Let's find the biaxial strain in the (001) plane at which the volume per atom of TiWO5 (Amm2) hits 13.391 Å³, within 0.030 Å³. We use VASP 6.6.1 with PBEsol for each run. The list of possible settings is short: 0, +1.2, +2.4 and +3.6 %. Nothing outside that list can be run.

Starting at 0 %, we get 12.938 Å³. The result is too low. It helps to recall that stretching a crystal usually gives it more volume. Following that, we try +1.2 %, which gives 13.151 Å³.

The linear estimate from the last two runs is about +2.6 %. We take +2.4 %, the nearest setting we have, which gives 13.373 Å³. That is within the tolerance, and the search stops after three runs.

Laid out in order, the runs look like this.

\begin{tabular}{lr}
\hline
strain (\%) & volume per atom (Å³) \\
\hline
0 & 12.938 \\
1.2 & 13.151 \\
2.4 & 13.373 \\
\hline
\end{tabular}